## Finding the share of Li replaced by Na at which Li (bcc) has the desired volume per atom

Calculations with PET-OMAD-S, run in UPET, are used to find the share of Li replaced by Na that gives Li (bcc) a volume per atom of 24.66 Å³ within 0.80 Å³. The available settings are limited to 0, 25, 75 and 100 %, and no runs can be made at other values.

The first run, at 0 %, gives 20.24 Å³.

Since the first run was made at an extreme setting and returned a value that was too low, the search can continue in one direction only. The next run used 75 % and gave 32.15 Å³.

From a straight line through the last two points, about 28 % is expected to meet the target. The nearest setting is 25 %, and it gives 24.30 Å³.

This agrees with the target of 24.66 Å³ within the tolerance. The search stops.